Tuning the minimum direct gap of ZnO (zinc blende) by means of the pressure

The aim here is to find the pressure at which ZnO (zinc blende) has a minimum direct gap of 2.064 eV, within 0.010 eV, using G0W0@PBEsol calculations in VASP 6.6.1. Before these calculations, all structures had been relaxed with PBEsol. The permitted settings are fixed at 0, 5, 10 and 15 GPa, and no other values can be requested.

We start at 0 GPa, which gives 1.826 eV. With the first run at the limit of the range giving too low a value, the remaining settings all lie on one side of it. Of these, 10 GPa is taken next. The result is 1.997 eV. Drawing a straight line through the two most recent points suggests about 13.9 GPa. The closest setting that can be used is 15 GPa, yielding 2.071 eV. This meets the target of 2.064 eV within the tolerance, which concludes the search.

All runs from this workflow are summarised in the following table, in order of execution.

| pressure (GPa) | minimum direct gap (eV) |
|---|---|
| 0 | 1.826 |
| 10 | 1.997 |
| 15 | 2.071 |